In this section I try to find which of 10 crystals that contain lanthanum has a mean nearest-neighbour distance of 2.236 Å to within 0.040 Å, calculating the mean nearest-neighbour distance of one candidate after another with PBEsol in CP2K.

The table below lists the known mean atomic mass of all the candidates.

```
candidate           mean atomic mass (u)
LaYO3 (R-3c)                        55.2
La2Y2O (P4/mmm)                     94.3
LaScGa2O6 (P4/mmm)                  41.9
La2CuAgAs4 (P-4m2)                  93.6
LaTiAgO4 (I4mm)                     51.2
LaTiSi2 (Pmn2_1)                    60.7
La2S3 (P-3m1)                       74.8
Ca3La3Pb2 (R-3m)                   118.9
LaBr3 (P6_3/m)                      94.7
NaLaZr2O6 (P4/mmm)                  44.0
```

Previous results for crystals that contain lanthanum reveal a tendency for a higher mean atomic mass to accompany a larger mean nearest-neighbour distance, and the candidates were chosen with this in mind.

Starting with LaTiSi2, the mean nearest-neighbour distance comes out as 2.630 Å.

Since the result is too high, I chose a crystal with a lower mean atomic mass next, namely LaScGa2O6 (41.9 u), and it gives 2.053 Å.

According to a straight line through the last two results, a mean atomic mass of about 47.9 u should meet the target. The closest of the remaining crystals is LaTiAgO4, with 51.2 u, which gives 2.055 Å.

This is too low, so the next candidate should have a higher mean atomic mass: LaYO3, with a mean atomic mass of 55.2 u, which gives 2.251 Å.

This meets the target of 2.236 Å within the tolerance, so the search ends with this crystal after four runs.